The aim is to identify the biaxial strain in the (11-20) plane for which FeNiGe (P6_3/mmc) exhibits a density of states near the Fermi level of 0.663 states/eV per atom within 0.005 states/eV per atom. The calculations employ PBE as implemented in CP2K. In the present work, only the settings 0, +0.8, +1.6 and +2.4 % were accessible to calculation.

A first calculation is made at 0 %, giving 0.930 states/eV per atom. A result that is too high at the outermost setting leaves only one direction open. The subsequent run therefore used +1.6 %, for which the value was 0.675 states/eV per atom. The change was in the correct direction yet insufficient. Continuing to +2.4 % yields 0.648 states/eV per atom. With the target of 0.663 states/eV per atom falling between the results for +1.6 % and +2.4 %, and no further setting available between them, the search ends without a result inside the tolerance. The nearest value, 0.675 states/eV per atom, is obtained for +1.6 %. By linear interpolation, the target would correspond to approximately +1.96 %.